The search covers 11 films that contain antimony. Ionisation energy is calculated successively with LDA in CP2K until a value within 0.050 eV of 5.146 eV is found. Crystal structures were relaxed with PBEsol before these calculations. The band gap of each candidate is known from earlier calculations:

```json
[
  {"candidate": "Ga2In2SbAs3(11-20)", "crystal structure": "R3m", "film": "10.6 Å", "band gap (eV)": 0.6},
  {"candidate": "AlIn4Sb2P3(11-20)", "crystal structure": "R3m", "film": "8.6 Å", "band gap (eV)": 1.0},
  {"candidate": "Al4InSb5(11-20)", "crystal structure": "R3m", "film": "8.8 Å", "band gap (eV)": 0.7},
  {"candidate": "Al7Sb2As5(110)", "crystal structure": "–", "film": "14 Å, Sb at the surface", "band gap (eV)": 0.3},
  {"candidate": "K3Sb(0001)", "crystal structure": "P6_3/mmc", "film": "10.7 Å", "band gap (eV)": 0.5},
  {"candidate": "Ga4SbAsP2(010)", "crystal structure": "Cm", "film": "10.0 Å", "band gap (eV)": 0.7},
  {"candidate": "Al3In2Sb5(11-20)", "crystal structure": "R3m", "film": "8.9 Å", "band gap (eV)": 0.7},
  {"candidate": "AlIn2Sb2As(11-20)", "crystal structure": "P3m1", "film": "6.6 Å", "band gap (eV)": 0.2},
  {"candidate": "Ca2SbCl(11-20)", "crystal structure": "P3m1", "film": "6.9 Å", "band gap (eV)": 0.9},
  {"candidate": "Al2Ga2SbP2Cl3(100)", "crystal structure": "–", "film": "10 Å, Sb at the surface", "band gap (eV)": 1.2},
  {"candidate": "Ga2InSbAs2(11-20)", "crystal structure": "P3m1", "film": "4.2 Å", "band gap (eV)": 1.3}
]
```

Earlier results for films that contain antimony show that those with a larger band gap mostly have a higher ionisation energy. This guides the choice of candidates.

The search starts with AlIn2Sb2As(11-20), which gives 4.994 eV.

This is too low, so a crystal with a larger band gap is next: Al7Sb2As5(110), with 0.3 eV. It gives 4.907 eV.

The result for Al7Sb2As5(110) moved away from the target, contrary to the rule of thumb. Band gap is therefore not the only factor. Since the value is below the target, K3Sb(0001) is chosen for its larger band gap (0.5 eV). Result: 2.559 eV.

With K3Sb(0001), the search moved away from the target, showing that band gap is not all that counts. Since the value is below the target, Al2Ga2SbP2Cl3(100) is chosen for its larger band gap (1.2 eV). Result: 5.217 eV.

Too high. Next candidate with a smaller band gap: AlIn4Sb2P3(11-20) (1.0 eV), result 5.138 eV.

This crystal fits the search, which ends after five runs.